## Reaching a wanted volume per atom in Co8RhRu (P3m1) by adjusting the strain along [11-20] under uniaxial stress

We now ask at which strain along [11-20] under uniaxial stress the volume per atom of Co8RhRu (P3m1) reaches 11.65 Å³, to within 0.01 Å³, and we answer this with calculations using PBE in VASP 6.6.1. Here the choice is limited: a run can be performed at -2, -1, 0, +1 and +2 %, and at no other setting.

The search opens with a run at 0 %, which gives 11.60 Å³. We know that stretching a crystal usually gives it more volume. With the current value too low, this points us toward +1 %, and the run there gives 11.65 Å³. This meets the target of 11.65 Å³ within the tolerance, which brings the search to an end.